There are 9 films with (010) faces to choose from. We look for one with an electron affinity of 3.626 eV, within 0.030 eV, calculating one candidate at a time with PBE0@PBE in GPAW. A separate relaxation with r2SCAN supplied the crystal structures.

The table below lists the band gap of each candidate, as known from earlier calculations.

| candidate | crystal structure | film | band gap (eV) |
|---|---|---|---|
| Al4GaSb5(010) | Imm2 | 10.9 Å | 1.823 |
| HgP4(010) | P2_1/c | 10.4 Å | 1.747 |
| SiGe5(010) | Imm2 | 6.1 Å, H-capped | 2.699 |
| TlAgSe(010) | Pnma | 11.5 Å | 2.220 |
| Lu2Se3(010) | Immm | 8.3 Å | 3.153 |
| Al2GaInSbAs3(010) | Cm | 4.2 Å | 2.997 |
| Cd2HgTe2S(010) | Imm2 | 6.7 Å | 2.403 |
| Ge6TeSe5(010) | Cm | 5.9 Å | 2.097 |
| Al2SiGeO7(010) | Cm | 7.8 Å | 5.552 |

Among films with (010) faces, a larger band gap has in earlier results mostly gone together with a smaller electron affinity. The search draws on this tendency.

We begin with Ge6TeSe5(010), which gives 3.721 eV. Too high a result points to a crystal with a larger band gap. The choice is Cd2HgTe2S(010), with 2.403 eV. It yields 3.615 eV. This meets the target of 3.626 eV within the tolerance. The crystal sought has been found after two runs.